A target minimum direct gap among crystals of space group R3

This record follows a search through 14 crystals of space group R3 for a minimum direct gap of 2.683 eV, within 0.200 eV. Each candidate is calculated in turn with PBEsol, using SIESTA. Before the search, we already know the mean atomic mass of each candidate, as listed below.

| candidate | mean atomic mass (u) |
|---|---|
| Li2MoSnO6 | 32.45 |
| GeSn6C5 | 70.41 |
| Li2TaSbO6 | 41.26 |
| Si6GeC5 | 25.10 |
| TaNbH2O6 | 37.19 |
| Y2AlN3 | 41.14 |
| MgZnSn2O6 | 42.31 |
| Sc3InO6 | 34.57 |
| Li7TaO6 | 23.25 |
| Sc3AlO6 | 25.78 |
| NaLiNb2Se6 | 68.96 |
| Sc3GaO6 | 30.06 |
| YAl3O6 | 26.58 |
| Mg2SiSnO6 | 29.14 |

In earlier results for crystals of space group R3, the minimum direct gap was mostly smaller when the mean atomic mass was higher. The next candidate is chosen with this in mind. The search begins with GeSn6C5, and the result is 0.286 eV. Too low. Moving to a lower mean atomic mass, the search takes MgZnSn2O6, at 42.31 u, which returns 1.828 eV. From a linear estimate based on the last two results, the target should lie at a mean atomic mass of roughly 26.73 u. We take YAl3O6, whose mean atomic mass of 26.58 u is nearest, and get 4.998 eV. A straight line through the last two results puts the target at a mean atomic mass of about 38.07 u. Of the remaining candidates, TaNbH2O6 comes nearest (37.19 u), and it gives 2.742 eV. This crystal is the one the search was for. It took four runs to find it.